# Finding the wanted Young's modulus among crystals that contain gallium

I search 9 crystals that contain gallium for a Young's modulus of 208 GPa, within 5 GPa. Each candidate gets its own PBEsol calculation in the unnamed code. Earlier calculations give the formation energy for each candidate, listed below.

| candidate | structure | formation energy (eV/atom) |
|---|---|---|
| Li3AlGa2O6 | P-31m | -2.22 |
| Y2AlGaNi8 | Cmmm | -0.51 |
| GaCdSbSe | R3m | -0.34 |
| GaInP2 | P-4m2 | -0.29 |
| MgZnAl2Ga2O8 | Imm2 | -2.45 |
| AlGa3SbAs2P | Cm | -0.29 |
| AlGaIn4P6 | P3m1 | -0.27 |
| Al3Ga2InAs5P | Cm | -0.35 |
| GaIn5SbP5 | P3m1 | -0.16 |

I let earlier results for crystals that contain gallium guide the choice. In those, the Young's modulus is mostly lower where the formation energy is higher.

First comes AlGaIn4P6. Its Young's modulus is 91 GPa.

The value is too low. Next is MgZnAl2Ga2O8, with a lower formation energy of -2.45 eV/atom, and it gives 231 GPa.

A linear estimate places the target at a formation energy near -2.09 eV/atom. Among the remaining crystals, Li3AlGa2O6 with -2.22 eV/atom is closest. It gives 159 GPa.

After three runs, the search ends without a match. The results so far and the rule behind the search point to a crystal with a formation energy between -2.45 eV/atom and -2.22 eV/atom, but none of the untried candidates lies in that range. The closest value comes from MgZnAl2Ga2O8, at 231 GPa.